Finding the biaxial strain in its plane at which WMoO6 (single layer) reaches a set band gap

For WMoO6 (single layer), find the biaxial strain in its plane at which the band gap comes to 2.63 eV within 0.02 eV. Each run is a calculation with HSE06 in VASP. Runs can be done only at -0.8, 0, +0.8 and +1.6 %.

Starting at 0 %, the result is 2.77 eV. The result lies above the target. To find the direction, a second run is made at +0.8 %: 2.89 eV. Next comes -0.8 %, the available setting nearest to -0.93 %, where a straight line through the last two runs reaches the target. It gives 2.62 eV. That result is close enough to the target of 2.63 eV, and the search stops after three runs.